Sought is the one among 11 crystals that contain gallium whose minimum direct gap equals 0.7 eV within 0.1 eV. Each candidate is calculated in turn with PBEsol using GPAW 26.7.0. Structural relaxation preceded the calculations and was done with r2SCAN.

The mean atomic mass, already known, is listed for each candidate below.

```
candidate   structure  mean atomic mass (u)
Al3Ga2P5           Cm                 37.53
AlGa2P3            C2                 43.23
YGaO3        P6_3/mmc                 41.33
AlGa5As2P4       P3m1                 54.11
AlGa3Sb4        P-43m                 90.40
AlGaBN3          P3m1                 24.92
Al2GaAsP2       I-4m2                 43.43
AlGa2InAs4       Amm2                 72.62
Ga3As2P            Cc                 65.00
AlGa2InO6          R3                 37.72
GaAlP2          I-42d                 39.66
```

For crystals that contain gallium, earlier results point to a trend: a higher mean atomic mass mostly comes with a smaller minimum direct gap. The choice of candidates follows it.

1. A first calculation, for AlGaBN3, yields a minimum direct gap of 3.4 eV.
2. Too high. Moving to a higher mean atomic mass, the next choice is AlGa2InAs4 (72.62 u), which yields 0.3 eV.
3. The last two results, joined by a straight line, point to a mean atomic mass of about 66.47 u. Taking Ga3As2P (65.00 u), the closest remaining, gives 0.9 eV.

After three runs, the search ends without a match. The results and the guiding rule place the mean atomic mass of the wanted crystal between 65.00 u and 72.62 u, but no candidate not yet tried lies in that interval. Closest result: Ga3As2P, with 0.9 eV.